Finding a crystal with a given bulk modulus among crystals with the zinc-blende structure

There are 11 crystals with the zinc-blende structure to choose from. The aim is a bulk modulus of 68.86 GPa, within 5.00 GPa. Candidates are calculated one after the other with PBEsol in VASP 6.6.1. Earlier calculations give the volume per atom of each candidate. The table lists them.

```
candidate  volume per atom (Å³)
PdTe                      26.25
AgBr                      28.88
BaO                       25.14
NiN                        9.70
LiBr                      24.48
GaP                       20.09
CuO                       11.06
BeTe                      22.09
BeSe                      16.92
CdSe                      28.23
NiS                       15.31
```

We use a rule from earlier results for crystals with the zinc-blende structure. In these crystals, the bulk modulus mostly falls as the volume per atom rises. So a larger volume per atom points to a lower bulk modulus.

The first candidate is CuO. Its bulk modulus comes out at 158.60 GPa.

The value is too high. We therefore choose a crystal with a larger volume per atom. That crystal is GaP, with 20.09 Å³. It gives 84.82 GPa.

Drawing a straight line through the two latest results gives a volume per atom of about 22.04 Å³. The nearest candidate left is BeTe, with a volume per atom of 22.09 Å³. Its result is 60.34 GPa.

The search ends here without a match. The results so far, together with the rule that guided the search, place the wanted volume per atom between 20.09 Å³ and 22.09 Å³. None of the untried candidates has a volume per atom in that range. The closest result was that of BeTe, at 60.34 GPa.